**Search for a target volume per atom among crystals of three elements**

The search seeks, among 11 crystals of three elements, one with a volume per atom of 7.26 Å³ to within 0.80 Å³, calculating each candidate in turn with PBE in VASP 6.6.1. Each candidate's mean atomic mass, known in advance, is given below.

<table>
<tr><th>candidate</th><th>structure</th><th>mean atomic mass (u)</th></tr>
<tr><td>Ge3SnO8</td><td>Immm</td><td>38.72</td></tr>
<tr><td>Sc3SiF</td><td>P6_3/mmc</td><td>36.39</td></tr>
<tr><td>Lu2Si3P</td><td>P4/mmm</td><td>77.53</td></tr>
<tr><td>Zn4SnN</td><td>F-43m</td><td>65.71</td></tr>
<tr><td>Nb2MoO2</td><td>I4/mmm</td><td>62.75</td></tr>
<tr><td>SiBN2</td><td>P4/mmm</td><td>16.73</td></tr>
<tr><td>Y2ScAs3</td><td>R-3m</td><td>74.59</td></tr>
<tr><td>Al5GaN6</td><td>P3m1</td><td>24.06</td></tr>
<tr><td>Be2CdS</td><td>Fmmm</td><td>40.62</td></tr>
<tr><td>MgCd3Te2</td><td>R-3m</td><td>102.79</td></tr>
<tr><td>CCl2F2</td><td>P-3m1</td><td>24.18</td></tr>
</table>

In earlier results for crystals of three elements, those with a higher mean atomic mass mostly showed a larger volume per atom. Candidates are chosen with this in mind.

The first candidate, Nb2MoO2, gives a volume per atom of 13.92 Å³.

To lower the result, Be2CdS, with a lower mean atomic mass of 40.62 u, is calculated next: 17.24 Å³.

The value for Be2CdS runs against the expected trend, and mean atomic mass alone does not determine the outcome. To lower the result, SiBN2, with a lower mean atomic mass of 16.73 u, is calculated next: 7.34 Å³.

This crystal meets the criterion, and the search concludes after three runs.